# Screening crystals of four elements for a target effective hole mass

I have 11 crystals of four elements to choose from, and I want one with an effective hole mass of 1.1 mₑ within 0.1 mₑ. I compute the effective hole mass for one candidate at a time, with PBEsol in GPAW.

Earlier calculations already provide the band gap of each candidate. I list these values here.

```
candidate	band gap (eV)
MgTaNbO6 (P4_2nm)	2.497
HfTi2Pb3O9 (Cm)	2.121
YTi2NbO8 (I-4)	2.461
NaCuH2Se2 (C2)	1.878
MgZnH2F2 (Cmmm)	0.850
HfTiPb2S6 (Amm2)	0.480
ZnSiCS (R3m)	0.808
K3NaSe2O6 (P-3)	4.294
Mg2Sn2SeS3 (Pm)	0.329
Mg2Hg2OF6 (Pmmn)	2.000
ZnCd4Se4S (Cm)	0.596
```

For crystals of four elements, the effective hole mass is mostly larger where the band gap is larger, according to earlier results. This guided my choice.

First I calculated ZnCd4Se4S, and the effective hole mass is 0.2 mₑ.

The value is too low. So the next pick is Mg2Hg2OF6, whose band gap is larger, at 2.000 eV. It gives 3.2 mₑ.

From a linear estimate over the last two runs, the band gap should be about 1.017 eV. The closest remaining candidate is MgZnH2F2 at 0.850 eV, which gives 0.7 mₑ.

The value is below the target. I therefore chose NaCuH2Se2, with its larger band gap of 1.878 eV, and got 1.1 mₑ.

I therefore ended the search here, since this is the crystal I set out to find.